What strain along [100] under uniaxial stress gives Ta3WO8 (Pmmm) the density we are after

The question is simple: for which strain along [100] under uniaxial stress does the density of Ta3WO8 (Pmmm) come to 9.95 g/cm³, within a margin of 0.01 g/cm³? Calculations with PBE in VASP 6.6.1 supply the answer. The calculations can only be run at a fixed set of settings, however: -1.6, -0.8, 0, +0.8 and +1.6 %.

The opening run is made at 0 % and returns 9.98 g/cm³. At this point the value is too high. It is well established that stretching a crystal usually lowers its density, so +0.8 % is the sensible next step. It gives 9.95 g/cm³. That lies within the tolerance, and no further runs are needed.